Biaxial strain in the (0001) plane required for a given volume per atom of NbMoSe4 (P-6m2)

Calculations with rev-vdW-DF2 in Quantum ESPRESSO 7.5 determine which biaxial strain in the (0001) plane brings the volume per atom of NbMoSe4 (P-6m2) to 21.015 Å³, within 0.050 Å³. Only the settings -1.5, -0.75, 0, +0.75 and +1.5 % are accessible to the calculations.

At 0 %, the first calculation yields 21.273 Å³.

So far the result is too high. It is known that stretching a crystal usually gives it more volume. The next setting is therefore -0.75 %, and it yields 21.021 Å³.

This is within the tolerance of the target, and the search stops after two runs.